### Thickness of a film with (111) faces and the work function of Fe3Pt (Cu3Au type): locating a target value

The task is to find the thickness of a film with (111) faces at which Fe3Pt (Cu3Au type) has a work function of 5.040 eV. A deviation of 0.001 eV is allowed. Each run is a calculation with PBEsol, done in GPAW 26.7.0. A calculation is possible at 4.2, 6.4, 8.5 and 10.6 Å, but at no other setting.

At 4.2 Å, the first calculation gives 4.921 eV. Since the first run sits at the end of the range and gives a value that is too low, only one direction is open. We try 6.4 Å. This gives 5.038 eV. This is closer, but the target is not yet reached. We go further, to 8.5 Å. There we get 5.041 eV. The result lies within the tolerance. We are done after three runs.